Which of 9 crystals that contain silver has a bulk modulus of 41.3 GPa, within 3.0 GPa? The bulk modulus is calculated for one candidate at a time with PET-OMAD-S in UPET 0.3.1. From earlier calculations, the formation energy of every candidate is already known, as listed below.

```
candidate     structure  formation energy (eV/atom)
Na2InAgP2         P-4m2                     -0.2479
AlAgSiTe2Se2         C2                     -0.3347
NaLi4Ag3S4        P-43m                     -0.7956
InAg9AuSn          P4mm                     -0.0386
LiIn2AgSe4          I-4                     -0.6027
AgAuSn           I4/mmm                     -0.1263
Nb2Ag              Fmmm                      0.1118
LiIn2AgTe4          I-4                     -0.3958
LaAgPb5          P4/mmm                     -0.1448
```

In earlier results for crystals that contain silver, those with a higher formation energy were mostly the ones with a higher bulk modulus. This is used to pick the next candidate. Starting with InAg9AuSn, the calculation gives 105.4 GPa. For LiIn2AgSe4, chosen for its lower formation energy of -0.6027 eV/atom after a result that was too high, the calculation gives 40.2 GPa. This is the crystal that was looked for, and the search ends here.